This section identifies which of 15 crystals that contain silicon has a Debye temperature of 500 K, within 20 K. We calculated candidates one by one with PET-MAD-S 1.6 in UPET. For each candidate, the mean nearest-neighbour distance is known from earlier calculations, as shown in the following table.

\begin{tabular}{lr}
\hline
candidate & mean nearest-neighbour distance (Å) \\
\hline
Ta2SiGe (Pmmm) & 2.5923 \\
Si7Ge3 (R3m) & 2.3703 \\
TiWSi4 (Amm2) & 2.5213 \\
TaNbSi2 (P4/mmm) & 2.5559 \\
Si3Ge (P-4m2) & 2.3702 \\
Si4SnC5 (I-4m2) & 1.9265 \\
NbVSiGe (Pmmm) & 2.5714 \\
BaSi2 (P4\_332) & 2.7578 \\
SiGeSn2 (P3m1) & 2.5826 \\
Si7Ge3C4 (R3m) & 1.9989 \\
SiC (rock salt) & 2.0170 \\
WMo3Si8 (Immm) & 2.5755 \\
V4MoSi3 (I4/mcm) & 2.4457 \\
ZrVSi2 (Pmmm) & 2.6531 \\
CdCu2SiTe4 (Aem2) & 2.5728 \\
\hline
\end{tabular}

Among crystals that contain silicon, a larger mean nearest-neighbour distance mostly goes with a lower Debye temperature, according to earlier results. This trend guided the search.

The first calculation, for TaNbSi2, gives 345 K.

To raise the result, we chose V4MoSi3, whose mean nearest-neighbour distance is smaller (2.4457 Å). This gives 611 K.

A straight line through the last two results puts the target at a mean nearest-neighbour distance of about 2.4917 Å. Of the remaining candidates, TiWSi4 comes nearest (2.5213 Å). It gives 510 K.

Its value matches 500 K within the tolerance, so this crystal is the one we looked for.